The question here is which biaxial strain in the (001) plane sets the volume per atom of InAg (P4/mmm) to 20.63 Å³, within 0.03 Å³, and we answer it with r2SCAN+D4 calculations in VASP. Only the settings 0, +1.2, +2.4 and +3.6 % are open to calculation.

We start at +3.6 % and obtain 20.74 Å³.

The value so far is too high. Since stretching a crystal usually gives it more volume, the next run moves to +2.4 %, which gives 20.57 Å³. The search ends without a match. Between +2.4 % and +3.6 % the results pass 20.63 Å³, but neither is close enough. The best of them is +2.4 %, which gives 20.57 Å³. Interpolating linearly between the two results gives roughly +2.8 % for the target.